# Finding a target elastic constant C13 among crystals that contain indium

The task: find, among 12 crystals that contain indium, a crystal whose elastic constant C13 is 56 GPa, within 3 GPa. Each candidate gets its own PBE calculation in VASP.

Previous calculations supply the formation energy for all candidates, which the table shows.

```
candidate           formation energy (eV/atom)
In4SbP3 (P3m1)                         −0.1561
AlIn2SbAs2 (I-4m2)                     −0.2323
GaIn2Sb2As (P3m1)                      −0.1532
Sc2GaInN4 (P-42m)                      −0.8492
ScInO3 (R3c)                           −2.5194
AlIn3O6 (R3)                           −1.8787
AlGaIn2Sb4 (R3m)                       −0.1259
LiInAg6O4 (R-3m)                       −0.3668
ScAl2InN4 (P3m1)                       −0.9810
Al2In3SbAs4 (R3m)                      −0.2463
AlInB2N4 (P3m1)                        −0.3295
GaIn2P3 (I-4m2)                        −0.2733
```

Earlier results for crystals that contain indium show that those with a higher formation energy mostly have a lower elastic constant C13. We use this to guide the choice.

Our first choice, ScInO3, yields 106 GPa.

Since the value lies above the target, we move to a higher formation energy and take AlIn3O6, at −1.8787 eV/atom. It yields 98 GPa.

That is too high, so we turn to a crystal with a higher formation energy: ScAl2InN4, with −0.9810 eV/atom. It gives 101 GPa.

Contrary to the rule of thumb, ScAl2InN4 takes us further from the target. Clearly, the formation energy is not all that counts. Since the value lies above the target, we move to a higher formation energy and take AlGaIn2Sb4, at −0.1259 eV/atom. It yields 22 GPa.

We fit a straight line to the last two results and read off a formation energy of about −0.4939 eV/atom. Next is LiInAg6O4, whose formation energy of −0.3668 eV/atom is closest. It gives 57 GPa.

So this is the crystal we want. The search takes five runs in total.